## Tuning the minimum direct gap of Ba2TiSnO6 (P4/mmm) by biaxial strain in the (001) plane

The task is to find the biaxial strain in the (001) plane for which the minimum direct gap of Ba2TiSnO6 (P4/mmm) equals 2.717 eV, allowing 0.020 eV. Runs are done with optB88-vdW in CP2K 2026.2. These calculations use geometries relaxed earlier with r2SCAN. The available settings are 0, +0.8, +1.6 and +2.4 %. No runs are possible between or beyond them.

The first calculation, at +2.4 %, comes out at 2.587 eV. A value below the target at the end of the range leaves only one direction open. The run with +0.8 % comes next and gives 2.768 eV.

Drawing a straight line through the last two points puts the target near +1.25 %. The closest setting on offer is +1.6 %. Result: 2.678 eV. Neither +0.8 % nor +1.6 % is within tolerance, though the target (2.717 eV) lies between their results and the two are neighbouring settings. The closer of the two is +1.6 %, with 2.678 eV. By straight-line interpolation the target would be reached near +1.25 %.